We seek the pressure at which LaYGa2O6 (P4/mmm) has a mean nearest-neighbour distance of 2.0704 Å, to within 0.0010 Å, and we use PET-OMat-S in UPET 0.3.1 to find it. The setting must come from the list 0, 2, 4 and 6 GPa, as these are the only values at which a run is possible.

We start the search at 0 GPa, which gives 2.0894 Å.

So far the value is too high. Given that pressure usually brings the atoms closer together, the search turns to 4 GPa, where the calculation yields 2.0746 Å.

Drawing a straight line through the last two results, we expect the target at about 5.1 GPa. The nearest setting we can use is 6 GPa, which yields 2.0677 Å.

The target 2.0704 Å falls between the results for 4 GPa and 6 GPa, which neighbour each other among the settings. Since neither result lies within the tolerance, the search ends with 6 GPa as the closest setting, at 2.0677 Å. A straight line between the two results reaches the target near 5.2 GPa.